For MoS2 (single layer), a band gap of 1.515 eV is targeted, with a tolerance of 0.006 eV. The strain along the line at right angles to a shortest lattice vector under uniaxial stress is varied, and each setting is calculated with PBE in CP2K. The calculations are available only at the following settings: 0, +0.5, +1 and +1.5 %.

The initial setting is 0 %. It gives 1.601 eV. The first run was made at an extreme setting. Its result was too high. This left only the settings on one side as candidates. The next choice was +0.5 %, which gave 1.556 eV. A straight line through the last two runs reaches the target at about +0.96 %. The nearest available setting is +1 %, which gives 1.513 eV. The target was 1.515 eV, and this result lies within the tolerance. The search therefore ends.